Among 11 crystals that contain titanium, a crystal with a longitudinal speed of sound of 5.86 km/s (tolerance 0.07 km/s) is sought. Candidates are calculated one after the other with PET-OMat-S using UPET.

The candidates are listed below together with their known mean atomic mass.

```
candidate,mean atomic mass (u)
TiCoCuRu (P4mm),67.85
TiCu4W (F-43m),80.98
NaLiTi2O4 (C2/m),23.71
Ti2Ni2SiGe (P2_1/m),52.31
TiNb3Co8 (P3m1),66.50
TiSiS4 (I4_1/amd),34.03
TiNbCr2N2 (P4mm),45.46
TiVGe4 (F222),64.89
TiNiSi (P-62m),44.88
TiCrWN3 (P3m1),54.29
HfTi2MoSi4 (Pm),60.31
```

For crystals that contain titanium, a lower longitudinal speed of sound has mostly been found together with a higher mean atomic mass in earlier results, and candidates are chosen on this basis.

For TiCoCuRu, the first candidate, a longitudinal speed of sound of 5.55 km/s is calculated. The value falls short of the target. Next, HfTi2MoSi4 is chosen for its lower mean atomic mass (60.31 u), and 6.51 km/s is obtained. By a straight line through the last two points, the target lies near a mean atomic mass of 65.42 u. TiVGe4, with 64.89 u, comes closest and gives 5.82 km/s. This is the crystal that was sought, and the search ends after three runs.